Matching a wanted electron affinity with one of the films that contain fluorine

Which of 8 films that contain fluorine has an electron affinity of 5.95 eV, within 0.07 eV? We calculate the electron affinity for one candidate at a time, with LDA in VASP. Before these calculations, the structures had been relaxed with a different method, PBE.

The table below lists the band gap of every candidate, taken from earlier calculations.

```
candidate       crystal structure                     film  band gap (eV)
KCaCO3F(11-20)              P-6m2                   10.3 Å           3.89
SrF2(311)                fluorite                   10.6 Å           5.38
K2SiF6(110)                     –   12 Å, F at the surface           6.64
K2SiBrF5(110)                   –  12 Å, Br at the surface           1.41
Pb2PF(11-20)                 R-3m                    4.2 Å           1.02
BaF2(111)                fluorite                   10.9 Å           6.02
AgHF2(10-10)                 R-3m                    8.9 Å           0.76
BaClF(100)                 P4/nmm                   11.1 Å           4.90
```

Earlier results show a rule for films that contain fluorine: if the band gap is larger, the electron affinity is mostly smaller. The choice follows this rule.

The first candidate is Pb2PF(11-20), with an electron affinity of 3.31 eV. The result is below the target, so we move to a smaller band gap. The crystal AgHF2(10-10), at 0.76 eV, gives 5.97 eV. This crystal meets the target within the tolerance, and the search ends after two runs.